### Dependence of the electron affinity of Si3Sn (P3m1) on the thickness of a hydrogen-capped film with (11-20) faces

At what thickness of a hydrogen-capped film with (11-20) faces does the electron affinity of Si3Sn (P3m1) come to 3.16 eV, within 0.02 eV? To find out, calculations were run with PBE in VASP. Calculations are available only at the settings 6.1, 8.1, 10.1 and 12.2 Å.

The search begins at 8.1 Å, where the result is 3.27 eV. The first result exceeds the target. To learn which way the value changes, a second run is made at 12.2 Å, and it yields 3.58 eV. Since the previous step led away from the target, the next setting, 6.1 Å, lies on the opposite side. The result is 3.15 eV. This meets the target of 3.16 eV within the tolerance, and the search concludes after three runs.

Each run mentioned above appears in the table below, listed in the order of its calculation.

| thickness (Å) | electron affinity (eV) |
|---|---|
| 8.1 | 3.27 |
| 12.2 | 3.58 |
| 6.1 | 3.15 |